## Selecting one of the crystals of three elements by its formation energy

I am looking for a crystal among 12 crystals of three elements whose formation energy is -0.3330 eV/atom, give or take 0.0700 eV/atom. Each candidate is calculated separately with r2SCAN in the unnamed code. I collected the mean nearest-neighbour distance of the candidates from earlier calculations in the following table.

```json
[
  {"candidate": "ZrHfC2 (P-6m2)", "mean nearest-neighbour distance (Å)": 2.329},
  {"candidate": "WPbO4 (I4_1/a)", "mean nearest-neighbour distance (Å)": 1.925},
  {"candidate": "Nb6CoRh (P-4m2)", "mean nearest-neighbour distance (Å)": 2.618},
  {"candidate": "ZrTa2C3 (P-3m1)", "mean nearest-neighbour distance (Å)": 2.252},
  {"candidate": "Al3In2N5 (R-3m)", "mean nearest-neighbour distance (Å)": 2.114},
  {"candidate": "HfMoSi (P-62m)", "mean nearest-neighbour distance (Å)": 2.622},
  {"candidate": "NbAl5Ir2 (I4/mmm)", "mean nearest-neighbour distance (Å)": 2.594},
  {"candidate": "SiGeO4 (P2_1/c)", "mean nearest-neighbour distance (Å)": 1.781},
  {"candidate": "TaNbAl6 (Cmmm)", "mean nearest-neighbour distance (Å)": 2.709},
  {"candidate": "TlAgTe (Pnma)", "mean nearest-neighbour distance (Å)": 2.999},
  {"candidate": "Pt4Bi7Sb (R3)", "mean nearest-neighbour distance (Å)": 2.762},
  {"candidate": "ZrHfN2 (Pmmn)", "mean nearest-neighbour distance (Å)": 2.267}
]
```

For crystals of three elements, earlier results link a larger mean nearest-neighbour distance to a higher formation energy in most cases. That guided which candidate I took.

For SiGeO4, the first candidate, I get -2.3297 eV/atom.

That is too low, so the next candidate should have a larger mean nearest-neighbour distance. I chose Pt4Bi7Sb, whose mean nearest-neighbour distance is 2.762 Å. It gives -0.2915 eV/atom.

That matches the target of -0.3330 eV/atom, and the search ends after two runs.